**Solution sheet: formation energy of crystals that contain gallium**

Which of 10 crystals that contain gallium has a formation energy of -0.43 eV/atom, within 0.03 eV/atom? The formation energy is calculated for one candidate at a time, with PBE+D3(BJ) in CP2K. The table below gives the known mean atomic mass of each candidate.

```
candidate          mean atomic mass (u)
GaAgSeS (P-6m2)                      72
Ga8Se7S (Cm)                         71
GaIn3Sb2P2 (Amm2)                    90
GaCuCl4 (P2/m)                       46
Ga4Te2SeS (P3m1)                     81
GaAgTe2 (Ama2)                      108
Ga2TeS2 (I4/mmm)                     66
Ga2AsN (R3m)                         57
Ga2BSb3 (P3m1)                       86
Ga3InO6 (Cm)                         42
```

For crystals that contain gallium, those with a higher mean atomic mass mostly have a higher formation energy. This guides the choice. GaIn3Sb2P2 is calculated first. Its formation energy is -0.09 eV/atom. The value is too high. A lower mean atomic mass should help, so we try Ga4Te2SeS (81 u). It gives -0.42 eV/atom. The result meets -0.43 eV/atom. This is the crystal we sought, found after two runs.